**Finding a crystal with a specified minimum direct gap among crystals that contain potassium**

We screen 11 crystals that contain potassium for a minimum direct gap of 6.86 eV, with a tolerance of 0.10 eV. Each calculation uses HSE06 in PySCF and treats a single candidate. We used structures relaxed previously with PBE.

The following table gives the known mean atomic mass for all candidates.

| candidate | structure | mean atomic mass (u) |
|---|---|---|
| KNbO3 | P4mm | 36 |
| K3I2Br | P-3m1 | 75 |
| K3BrCl2 | P-6m2 | 45 |
| K2S | antifluorite | 37 |
| K3IBr2 | P-3m1 | 67 |
| KCdCl3 | cubic perovskite | 52 |
| K2Se | antifluorite | 52 |
| CsK3Cl4 | Pm-3m | 49 |
| KClO4 | F-43m | 23 |
| CsKPdBr4 | Pmmm | 85 |
| K2Te | antifluorite | 69 |

In earlier results for crystals that contain potassium, a higher mean atomic mass usually accompanies a smaller minimum direct gap. Candidates are chosen with this in mind.

1. The first candidate is KCdCl3. Its minimum direct gap comes out as 3.48 eV.
2. The result undershoots. A lower mean atomic mass should help, so we take KClO4 (23 u). It returns 6.91 eV.

It matches 6.86 eV within the tolerance. The search ends after two runs.